The task is to pick from 8 crystals of three elements the one whose band gap comes within 0.1 eV of 2.5 eV. Calculations with PBE0@PBE in GPAW are run for one candidate at a time. Before these calculations, the structures were relaxed with PBEsol, a different method. We begin with the mean atomic mass, already known for each candidate and collected in the table.

| candidate | structure | mean atomic mass (u) |
|---|---|---|
| InAlN2 | I-42d | 42 |
| SiC5N8 | I-4 | 14 |
| K4ICl3 | Pm-3m | 49 |
| WSnO5 | Pm | 55 |
| AlGa3P4 | Amm2 | 45 |
| GaAl3N4 | Pmn2_1 | 26 |
| Al2InSb3 | P3m1 | 89 |
| WSnO4 | Pnna | 61 |

For crystals of three elements, earlier results indicate that mean atomic mass and band gap mostly run against each other. A higher mean atomic mass tends to mean a smaller value of band gap, and we let this steer the search.

1. We start with AlGa3P4, for which the calculation gives 2.9 eV.
2. Since the result is too high, we choose K4ICl3, whose mean atomic mass of 49 u is higher. The calculation gives 6.5 eV.
3. The result for K4ICl3 moved away from the target, against the rule of thumb, so the mean atomic mass is not all that counts. We continue the search. We are above the target and therefore move to a higher mean atomic mass. For Al2InSb3, at 89 u, we find 1.7 eV.
4. We are below the target and therefore move to a lower mean atomic mass. For WSnO4, at 61 u, we find 2.5 eV.

The result meets the condition, so this is the crystal sought, found after four runs.